**Search for the biaxial strain in the (0001) plane that gives Si5SnC6 (P3m1) a target band gap**

At which biaxial strain in the (0001) plane does Si5SnC6 (P3m1) have a band gap of 0.48 eV? A deviation of up to 0.02 eV is accepted. The search uses PBE calculations run in VASP 6.6.1. The set of accessible settings is limited to -2.4, -1.6, -0.8 and 0 %.

A first run at 0 % gives 0.78 eV. Run 1 used the outermost setting. The value was above the target. Settings past this end do not exist. The search therefore continues inward with -0.8 %. This run gives 0.69 eV.

The last two results define a straight line. It meets the target near -2.67 %. The next run is at -2.4 %, the nearest available setting, and gives 0.47 eV. The condition is fulfilled. No further runs are needed.